## Adjusting pressure to reach a target lattice parameter a in Ti9Nb (P-6m2)

The question is at which pressure the lattice parameter a of Ti9Nb (P-6m2) reaches 2.86 Å, within 0.01 Å. We answer it with CHGNet 0.3.0 calculations in the chgnet package. For this question, the choice is limited to 0, 5, 10 and 20 GPa, since those are the only settings at which runs are possible.

Run 1 is at 5 GPa and yields 2.88 Å.

At this point the result is too high. It is known that pressure usually shortens the lattice parameters. Following that, the next run uses 10 GPa, and the value there is 2.86 Å.

That result is close enough to the target, and the search ends.